The question is at which strain along [110] under uniaxial stress the mean nearest-neighbour distance of C (diamond) reaches 1.5225 Å, within 0.0010 Å. I answer it with LDA calculations in GPAW. Keep in mind that the setup allows -2.4, -1.6, -0.8 and 0 % and nothing else.

Starting at 0 %, I get a value of 1.5295 Å.
The value so far is too high. Since stretching a crystal usually moves its atoms apart, I move to -0.8 %, which gives 1.5225 Å.
This lies within the tolerance, so I stop the search.